Screening films with (11-20) faces for a wanted electron affinity

Question: which of 15 films with (11-20) faces has an electron affinity of 2.619 eV, within 0.090 eV? The electron affinity is calculated for one candidate at a time, with PBEsol in GPAW. All calculations start from structures relaxed with r2SCAN. From previous calculations, the band gap of each candidate is listed below.

```
candidate          crystal structure                    film  band gap (eV)
GaInAs2(11-20)                  P3m1                   4.1 Å           1.75
ZnCdO2(11-20)                   P3m1                  10.1 Å           0.62
GeSnSeS(11-20)                   R3m                   8.0 Å           0.89
Ca3SeS2(11-20)                 P-6m2                   6.0 Å           1.78
Si3Ge2SnC2(11-20)               P3m1                   7.2 Å           0.34
Mg2TeSe(11-20)                     –  8 Å, Te at the surface           2.66
Cd2TeSe(11-20)                  P3m1                   8.9 Å           1.53
GePb2C(11-20)                    R3m                   4.0 Å           0.47
ZnHgTeSe(11-20)                 P3m1                   6.5 Å           1.39
Sc2BiP(11-20)               P6_3/mmc                   3.8 Å           0.60
In2SbAs(11-20)                   R3m                   6.7 Å           0.34
NaTaN2(11-20)                   R-3m                   7.8 Å           0.76
NaYS2(11-20)                    R-3m                   3.9 Å           3.05
HfSiC2(11-20)                    R3m                   8.2 Å           0.71
HgGeS(11-20)                    P3m1                   8.9 Å           0.61
```

Among films with (11-20) faces, a larger band gap mostly goes with a smaller electron affinity, according to earlier results. The choice follows this. First candidate: Mg2TeSe(11-20), with an electron affinity of 3.413 eV. Since the value is too high, a crystal with a larger band gap is chosen next. This is NaYS2(11-20), with 3.05 eV, and it gives 2.617 eV. This crystal fits the target, and the search ends after two runs.